## Finding a match in density among crystals that contain sulfur

The question is which of 11 crystals that contain sulfur has a density of 5.8 g/cm³, within 0.1 g/cm³. I calculated the density with PBEsol in Quantum ESPRESSO, one candidate at a time.

The mean atomic mass is already known for every candidate:

```
candidate     structure  mean atomic mass (u)
MgCu2SiSe3S          Cm                    56
SrCaS2           P4/mmm                    48
BaHfSO2          P4/mmm                    76
Zr2P2S         P6_3/mmc                    55
Ca4S3O            Pm-3m                    34
AlHgSbS             R3m                    95
Zn5CdTe2S4           Cm                    69
Tl2SnAs2S6          P-3                    79
Zn2SeS             P3m1                    60
Cd2Hg2TeSe2S         Pm                   118
Mg3SeS2           P-6m2                    36
```

Among crystals that contain sulfur, the earlier data show mean atomic mass and density mostly rising together: a higher mean atomic mass usually means a higher density. The choice of candidates follows that.

First up: SrCaS2, with a density of 3.2 g/cm³.

Too low means going to a higher mean atomic mass. For AlHgSbS (mean atomic mass 95 u) the result is 5.8 g/cm³.

AlHgSbS meets the target with 5.8 g/cm³, against 5.8 g/cm³, after two runs.